## Finding the share of Sb replaced by As at which InSb (zinc blende) reaches a target lattice parameter a

At what share of Sb replaced by As does InSb (zinc blende) reach a lattice parameter a of 6.5567 Å, within 0.0200 Å? Calculations with optB88-vdW in SIESTA can answer that, as follows. The set of settings is fixed at 0, 25, 50, 75 and 100 %, and runs outside that set are not possible.

I started at 0 %, which gives 6.6541 Å. At an end of the range, the first value was too high. There is nothing further out to try, so the search steps inward to 25 %, where the value is 6.5460 Å. That is within tolerance of the target, so the search stops here.